To find a crystal with a density of states near the Fermi level of 0.401 states/eV per atom (tolerance 0.006 states/eV per atom) among 8 crystals of space group I4_1/amd, we calculated candidates individually with PBE+D3(BJ) in CP2K. As a starting point, the following table gives the mean nearest-neighbour distance of each candidate from earlier calculations.

```
candidate  mean nearest-neighbour distance (Å)
Sn                                        3.06
Sn2P                                      2.79
Sn2O                                      2.44
HgBr                                      2.85
Si                                        2.46
Sn2C                                      2.32
Sn2N                                      2.33
Ge                                        2.67
```

Guided by earlier results for crystals of space group I4_1/amd, candidates were chosen on the basis that a larger mean nearest-neighbour distance mostly goes with a higher density of states near the Fermi level among them.

1. The first candidate, Si, gives a density of states near the Fermi level of 0.342 states/eV per atom.
2. Next, Ge was chosen for its larger mean nearest-neighbour distance of 2.67 Å, since the previous value was too low. It yields 0.400 states/eV per atom.

Since its value matches the target of 0.401 states/eV per atom within the tolerance, this crystal is the one that was looked for.